Finding the pressure that gives AuSbSeS (R3m) a chosen change in volume per atom

My aim was to find the pressure for which the change in volume per atom of AuSbSeS (R3m) comes to -2.53 % with an accuracy of 0.40 %. I did this with PBEsol in GPAW. The settings available to me were 1, 2, 3 and 4 GPa, and no others.

I began with a run at 4 GPa, which gave -10.25 %. Since I had started at one end of the range and the result was too low, I could only move in one direction. I chose 3 GPa next, and it gave -7.79 %.

A linear estimate from the last two runs put the target at about 0.9 GPa. I could not use that value exactly, so I ran 1 GPa instead and obtained -2.74 %. Since this lies within the tolerance, I took it as the final result and stopped.